Goal: among 11 crystals that contain zinc, find one whose band gap is 1.382 eV within 0.100 eV. Calculations use GLLB-SC in GPAW 26.7.0, one crystal at a time. Geometries were taken from an earlier relaxation with PBEsol.

The table lists the known mean atomic mass of every candidate.

| candidate | structure | mean atomic mass (u) |
|---|---|---|
| Zn4BeCdHg2Te4Se4 | Fmm2 | 100.7 |
| Mg2Zn2Se3S | P3m1 | 56.0 |
| Zn4SeS3 | P-43m | 54.6 |
| BaZn2P2 | P-3m1 | 66.0 |
| ZnS | P3m1 | 48.7 |
| SrZnTeSe | R3m | 89.9 |
| Zn3WN4 | Pm | 54.5 |
| Zn6Te2SeS3 | Pmm2 | 68.6 |
| MgZn2Te3 | P-4m2 | 89.6 |
| CaZnO2 | P-4m2 | 34.4 |
| Mg5ZnS6 | P31m | 31.6 |

We use a trend from earlier results for crystals that contain zinc: where the mean atomic mass is higher, the band gap is mostly smaller.

For Mg5ZnS6, the first candidate, the band gap is 5.778 eV. Above target. Zn4BeCdHg2Te4Se4 has a higher mean atomic mass, 100.7 u, and gives 0.994 eV. The linear estimate is a mean atomic mass of about 95.1 u. The closest remaining candidate is SrZnTeSe, at 89.9 u, which gives 1.877 eV. The search ends without a match. The results so far and the search rule point to a mean atomic mass between 89.9 u and 100.7 u. No untried candidate lies in that range. The closest result was for Zn4BeCdHg2Te4Se4, at 0.994 eV.